Out of 12 crystals that contain germanium, I want one whose minimum direct gap comes to 3.65 eV within 0.10 eV. The calculations use AM05 in SIESTA 5.4.2, and I do them for one candidate at a time. All structures used here had already been relaxed with PBE. The mean atomic mass is already known for every candidate and is listed below.

```
candidate           mean atomic mass (u)
Si2Ge (C2/c)                       42.93
Mg2ZnGeO4 (P4mm)                   31.33
Cs2GePbI6 (P4/mmm)                130.71
Si9Ge (R3m)                        32.54
Al4GeO8 (C2/m)                     23.73
ZrHfGe2O8 (C2/m)                   45.25
NbInGe2O6 (Amm2)                   44.90
Zn3GeO4 (P3m1)                     41.60
Si13Ge3 (Cm)                       36.44
Si5GeN8 (Pm)                       23.22
Si2GeN4 (Pm)                       26.40
HfTiGe2O8 (I-4)                    41.63
```

Earlier results for crystals that contain germanium show that those with a higher mean atomic mass mostly have a smaller minimum direct gap. This relation guides the choice among the candidates. First run: Zn3GeO4, giving 1.08 eV. Below the target, so next comes Si5GeN8, whose mean atomic mass is lower at 23.22 u. It gives 4.02 eV. From the last two runs, a straight line reaches the target at a mean atomic mass of about 25.53 u. I took Si2GeN4 (26.40 u), the nearest one left, and got 3.68 eV. This is the crystal I was looking for, so the search ends here.